# Screening of crystals that contain zinc for a prescribed minimum direct gap

Objective: identify which of 10 crystals that contain zinc has a minimum direct gap of 1.01 eV, within 0.08 eV. The minimum direct gap is calculated for one candidate at a time with LDA (VWN) in FLEUR MaX-R8.1. Structural relaxation was performed separately, with r2SCAN. The mean atomic mass of each candidate is already known and is listed below.

```
candidate   structure  mean atomic mass (u)
MgZnO2           Pmmn                  30.4
LaZnPO           R-3m                  62.8
Zn3HgTe4         P3m1                 113.4
Mg2ZnCdO4        R-3m                  36.3
Zn2Cd2SeS3       P3m1                  66.3
ZnGeP2          I-42d                  50.0
ZnSe         P4_2/mnm                  72.2
Zn5TeSeS3        Imm2                  63.0
Ca3ZnO4          R-3m                  31.2
Zn2GaCuS4       I-42m                  49.0
```

In earlier results for crystals that contain zinc, crystals with a higher mean atomic mass mostly had a smaller minimum direct gap, and this is used to direct the search.

For Zn2GaCuS4, the first crystal calculated, the minimum direct gap comes out as 1.16 eV.

The value is too high. ZnGeP2, with its higher mean atomic mass of 50.0 u, is calculated next and yields 1.23 eV.

Contrary to the guiding assumption, ZnGeP2 gives a value further from the target. Mean atomic mass alone does not account for the result. Further candidates are calculated. Since the value exceeds the target, the search moves to a higher mean atomic mass. LaZnPO, at 62.8 u, gives 0.98 eV.

This crystal meets the criterion, which concludes the search.